This record covers a search among 12 crystals that contain yttrium for a band gap of 3.15 eV within 0.10 eV. The band gap of each candidate was calculated individually, using PBE in GPAW 26.7.0. Values of mean nearest-neighbour distance for all candidates, taken from previous calculations, were as follows.

```
candidate,structure,mean nearest-neighbour distance (Å)
YCr2BiO6,R3,2.085
LuYAl2O6,R3,1.965
YAlO3,I4/mcm,1.980
YAlN2,I4_1/amd,2.052
YInN2,I4_1/amd,2.322
YScInN3,Imm2,2.304
YAl2,cubic Laves,2.944
Y2MgTiS6,P-6m2,2.510
YHfNi4,F-43m,2.630
YTiO3,R3c,2.064
Y4PN3,Pm-3m,2.564
LaYAl2O6,Fm-3m,2.042
```

Earlier results for crystals that contain yttrium showed that those with a larger mean nearest-neighbour distance mostly had a smaller band gap. This trend was used to choose the next candidate. A first calculation for LuYAl2O6 returned 5.26 eV. Since the value exceeded the target, YScInN3 was chosen for its larger mean nearest-neighbour distance of 2.304 Å. The result was 1.21 eV. A linear estimate from the last two results placed the target near a mean nearest-neighbour distance of 2.142 Å. The closest remaining candidate, YCr2BiO6 at 2.085 Å, returned 0.95 eV. The result for YCr2BiO6 moved away from the target, contrary to the rule of thumb, so the mean nearest-neighbour distance was not all that counted. The search continued. Since the value fell short of the target, LaYAl2O6 was chosen for its smaller mean nearest-neighbour distance of 2.042 Å. The result was 3.09 eV. The requirement was met, and no further crystals were examined.